### Screening crystals that contain mercury for effective hole mass

Among 16 crystals that contain mercury, one with an effective hole mass of 1.24 mₑ, to within 0.02 mₑ, is sought. Each candidate is calculated in turn with PBEsol in VASP. Earlier calculations give the band gap for every candidate, as listed below.

| candidate | band gap (eV) |
|---|---|
| Zn2HgS3 (I-4m2) | 0.885 |
| ZnHgSiSe4 (I-4) | 1.021 |
| MgHgS2 (P3m1) | 0.738 |
| Zn3HgTeSe3 (Cm) | 0.371 |
| Mg3HgTe2SeS (P3m1) | 0.506 |
| Mg3Hg3SeS5 (P31m) | 0.625 |
| Zn4HgSeS4 (R3m) | 0.874 |
| Mg5Cd2Hg3TeSeS8 (Pm) | 0.305 |
| Mg3HgS4 (P-4m2) | 1.772 |
| Zn2Cd3HgTe6 (P1) | 0.505 |
| CdHgSn2Te4 (Cm) | 0.415 |
| Cs2Y2Hg2Se5S (Amm2) | 1.427 |
| CsRbMnHgF6 (P4/nmm) | 1.407 |
| CaMg2Hg3O6 (C2/m) | 2.091 |
| Zn2CdHgTe4 (P-42m) | 0.407 |
| HgPb3S4 (P3m1) | 0.614 |

The choice among crystals that contain mercury is guided by earlier results. Within crystals that contain mercury, a larger band gap mostly comes with a larger effective hole mass. For HgPb3S4, the first candidate, the effective hole mass comes out as 0.64 mₑ. The result falls short of the target. Cs2Y2Hg2Se5S, whose band gap is larger at 1.427 eV, follows and gives 0.44 mₑ. Cs2Y2Hg2Se5S goes against the rule of thumb and moves away from the target. Other factors than the band gap play a part, and the search goes on. Since the value is below the target, CaMg2Hg3O6 is chosen for its larger band gap of 2.091 eV. Its result is 1.25 mₑ. This is the crystal sought. The search took three runs.